The ionisation energy of 12 films that contain indium is computed candidate by candidate at the PBE+D3 level in CP2K 2026.2 until a value of 5.628 eV within 0.050 eV is obtained. Prior to these calculations, all structures were relaxed with PBE. The band gap of each candidate, as known from earlier calculations, is listed in the following table.

| candidate | crystal structure | film | band gap (eV) |
|---|---|---|---|
| In2S3(10-11) | R-3c | 11.0 Å | 1.03 |
| In2PN(11-20) | P3m1 | 3.9 Å | 1.55 |
| AlGaInN3(11-20) | P3m1 | 9.9 Å | 0.96 |
| GaInAsP(010) | Cm | 4.1 Å | 1.94 |
| GaIn4As3P2(100) | Imm2 | 4.2 Å | 1.31 |
| ZnIn2Se4(101) | I-42m | 10.5 Å | 0.99 |
| GaInAs2(11-20) | R3m | 6.3 Å | 0.44 |
| Ga2In2AsP3(11-20) | R3m | 6.1 Å | 0.57 |
| Al5Ga5In5Sb6As9(010) | – | 10 Å, Sb at the surface | 0.28 |
| Al5Ga5In5As9P6(010) | – | 10 Å, P at the surface | 0.82 |
| GaInAsN(11-20) | R3m | 7.4 Å | 0.21 |
| InCuO2(11-20) | R-3m | 5.0 Å | 0.23 |

For films that contain indium, it is known from earlier results that the ionisation energy is mostly higher where the band gap is larger. This relation is applied when candidates are chosen. Calculation of the first candidate, AlGaInN3(11-20), gives 5.321 eV. A larger band gap is sought next because the value is too low, and GaIn4As3P2(100), with a band gap of 1.31 eV, gives 5.225 eV. The value obtained for GaIn4As3P2(100) does not follow the expected trend, suggesting that factors other than band gap play a role. Further candidates are calculated. As the result is too low, In2PN(11-20) is calculated next, its band gap of 1.55 eV being larger. It yields 5.451 eV. A straight line through the last two results places the target at a band gap of about 1.74 eV. Of the remaining candidates, GaInAsP(010) (1.94 eV) lies closest and gives 5.599 eV. The target of 5.628 eV is thus met by this crystal, and no further candidates were examined.